Using PBEsol in Quantum ESPRESSO 7.5, we look for the pressure at which TiCu (P4/nmm) reaches a lattice parameter a of 3.054 Å, allowing 0.002 Å either way. The available settings are 0, 1.5, 3, 4.5 and 6 GPa, and no others can be run.

The first run, at 1.5 GPa, gives 3.066 Å. We know that pressure usually shortens the lattice parameters. With the current value too high, that points toward 4.5 GPa, which comes out at 3.048 Å. A linear estimate based on the last two runs lands at about 3.5 GPa. The run at the nearest setting, 3 GPa, gives 3.055 Å. That lands within the tolerance, so we are done after three runs.